## Formation energy of crystals of space group P-6m2 that contain sulfur: selection of a candidate

The aim is to find which of 9 crystals of space group P-6m2 that contain sulfur has a formation energy of -0.762 eV/atom, within 0.020 eV/atom. The formation energy is calculated for one candidate at a time with r2SCAN+D3(BJ) in GPAW.

The mean atomic mass of each candidate is already known and is listed below.

<table>
<tr><th>candidate</th><th>mean atomic mass (u)</th></tr>
<tr><td>ReWS4</td><td>83</td></tr>
<tr><td>Nb3ReS8</td><td>60</td></tr>
<tr><td>ReMo3S8</td><td>61</td></tr>
<tr><td>TaMo3S8</td><td>60</td></tr>
<tr><td>NbTeS</td><td>84</td></tr>
<tr><td>In4Se3S</td><td>91</td></tr>
<tr><td>WMoS4</td><td>68</td></tr>
<tr><td>TaWS4</td><td>82</td></tr>
<tr><td>Mo2Se3S</td><td>77</td></tr>
</table>

Among crystals of space group P-6m2 that contain sulfur, a higher mean atomic mass has mostly gone together with a higher formation energy in earlier results, and the choice was made accordingly. The search begins with TaMo3S8, which gives -1.114 eV/atom. The value is under the target. Next is NbTeS, whose mean atomic mass is higher, at 84 u. The result is -0.864 eV/atom. Since the value is too low, the next candidate should have a higher mean atomic mass. In4Se3S (91 u) is chosen and gives -0.689 eV/atom. Based on the results and the rule used to guide the search, the crystal sought should have a mean atomic mass between 84 u and 91 u. None of the remaining candidates falls within these limits, so the search was stopped. The nearest value came from In4Se3S (-0.689 eV/atom).